The question was which of 9 crystals that contain gallium has a density of states near the Fermi level of 0.27 states/eV per atom, within 0.01 states/eV per atom. I calculated the density of states near the Fermi level one candidate at a time with PBE in Elk.

Here are the known values of the mean atomic mass for all the candidates.

```
candidate	structure	mean atomic mass (u)
GaInS2	P4/mmm	62.17
LaLuCrGa6	F-43m	87.13
TiGaCu6	P4/mmm	62.36
ScGa3	Cu3Au type	63.53
Ga2TeN	R-3m	70.26
Zr6Ga2Co	P-62m	82.86
CaAl2GaAs	P3m1	47.74
LaGa2	P6/mmm	92.79
Ga2TeS	R-3m	74.78
```

For crystals that contain gallium, previous results suggest that the mean atomic mass and the density of states near the Fermi level mostly rise together. Candidates with a higher mean atomic mass should therefore have a higher density of states near the Fermi level, and I chose on that basis.

I started with Zr6Ga2Co, which gave 1.19 states/eV per atom. Since the result was too high, I moved to a crystal with a lower mean atomic mass, GaInS2 (62.17 u), and got 0.39 states/eV per atom. The value was above the target. Going to a lower mean atomic mass meant CaAl2GaAs, at 47.74 u, which gave 0.22 states/eV per atom. Unfortunately, the search ended without finding it. What the results and the search rule point to is a mean atomic mass between 47.74 u and 62.17 u, and there is no untested candidate left in that range. The closest value was that of CaAl2GaAs, at 0.22 states/eV per atom.